We want the strain along [1-100] under uniaxial stress at which the density of ZrTiCN (R3m) comes to 6.301 g/cm³, give or take 0.004 g/cm³. Calculations with PBEsol in VASP 6.6.1 should tell us. For this study, runs are limited to -2.4, -1.6, -0.8 and 0 %, with nothing in between.

At −0.8 %, the first result is 6.275 g/cm³. So far the result is too low. We know that stretching a crystal usually lowers its density, so that points to −2.4 % as the next setting. It gives 6.330 g/cm³. A straight line through the last two runs reaches the target at about −1.56 %. The nearest available setting is −1.6 %, which gives 6.303 g/cm³. The search ends here, since this is within the tolerance. Total: three runs.